This run series determines the biaxial strain in the (0001) plane at which the mean nearest-neighbour distance of MgZn3O4 (P3m1) reaches 1.9888 Å, within 0.0020 Å. Each run is a PBE calculation in VASP 6.6.1. Runs are possible only at the following settings: -2.4, -1.2, 0, +1.2 and +2.4 %.

The starting setting is 0 %. The calculated value there is 1.9988 Å. The value so far is too high. Since stretching a crystal usually moves its atoms apart, the next setting is taken from the side this points to. That setting is -1.2 %. It gives 1.9894 Å. This meets the tolerance. The workflow ends the search.